# Electron affinity of MoO3 (single layer) as a function of biaxial strain in its plane

Runs with LDA in GPAW are used to find the biaxial strain in its plane at which MoO3 (single layer) reaches an electron affinity of 7.185 eV. A deviation of up to 0.020 eV is accepted. The geometries used here were relaxed with r2SCAN first. Calculations can be done for -2, -1, 0, +1 and +2 % and for no other setting.

We start at 0 %. The result is 6.963 eV. The value is too low. With one point the direction is unclear. At -2 %, the second run gives 7.189 eV. This result meets the target. The search stops after two runs.